For V2InC (P6_3/mmc), I searched for the strain along [1-100] under uniaxial stress that gives a density of states near the Fermi level of 0.718 states/eV per atom, within 0.007 states/eV per atom. The runs used PBE in CP2K. At the moment the only settings I can compute are -1.5, 0, +1.5 and +3 %.

At 0 %, the first result is 0.673 states/eV per atom.

That lies below the target. A second run at +1.5 % was needed to find the direction. It gives 0.718 states/eV per atom.

That result meets the target within the tolerance. No further runs are needed.